Goal: a band gap of 1.684 eV, to within 0.100 eV. The candidates are 11 crystals that contain nitrogen. AM05 calculations in Quantum ESPRESSO 7.5 are run for one at a time. The mean nearest-neighbour distance of every candidate is known from earlier calculations. Here they are.

```json
[
  {"candidate": "YGaN2", "structure": "P-4m2", "mean nearest-neighbour distance (Å)": 2.068},
  {"candidate": "HfN", "structure": "rock salt", "mean nearest-neighbour distance (Å)": 2.250},
  {"candidate": "InBAsN", "structure": "P3m1", "mean nearest-neighbour distance (Å)": 1.838},
  {"candidate": "YGaN2", "structure": "P3m1", "mean nearest-neighbour distance (Å)": 2.022},
  {"candidate": "GaN", "structure": "zinc blende", "mean nearest-neighbour distance (Å)": 1.950},
  {"candidate": "TiSiN2O", "structure": "P2_1", "mean nearest-neighbour distance (Å)": 1.717},
  {"candidate": "GaAlN2", "structure": "P3m1", "mean nearest-neighbour distance (Å)": 1.914},
  {"candidate": "TiSi2GeN4O2", "structure": "P1", "mean nearest-neighbour distance (Å)": 1.709},
  {"candidate": "TaN", "structure": "NiAs type", "mean nearest-neighbour distance (Å)": 2.195},
  {"candidate": "ZrHfN2", "structure": "P4/mmm", "mean nearest-neighbour distance (Å)": 2.262},
  {"candidate": "GaN", "structure": "rock salt", "mean nearest-neighbour distance (Å)": 2.110}
]
```

For crystals that contain nitrogen, earlier results help. When the mean nearest-neighbour distance is larger, the band gap is mostly smaller. The choice follows this trend. The search begins with GaAlN2. It gives 2.685 eV. That is too high. So a crystal with a larger mean nearest-neighbour distance comes next: YGaN2 (P-4m2), whose mean nearest-neighbour distance is 2.068 Å. It gives 0.392 eV. Draw a straight line through the last two results. It reaches the target near a mean nearest-neighbour distance of 1.981 Å. The closest remaining candidate is GaN (zinc blende) (1.950 Å), which gives 1.691 eV. It meets the tolerance. This crystal is the answer, found after three runs.